Biaxial strain in the (10-10) plane and the density of Al2GaIn2P5 (R3m)

The task is to find the biaxial strain in the (10-10) plane at which the density of Al2GaIn2P5 (R3m) reaches 3.852 g/cm³, within 0.005 g/cm³. PET-MAD-S 1.6+D3(BJ) calculations in UPET provide the answer. The setup permits calculations at -1, -0.5, 0, +0.5 and +1 % and at no other settings.

We start at 0 % and obtain 3.807 g/cm³. The current result is too low, and stretching a crystal usually lowers its density. The search therefore tries -1 % next and obtains 3.855 g/cm³. That result meets the tolerance, and the search ends after two runs.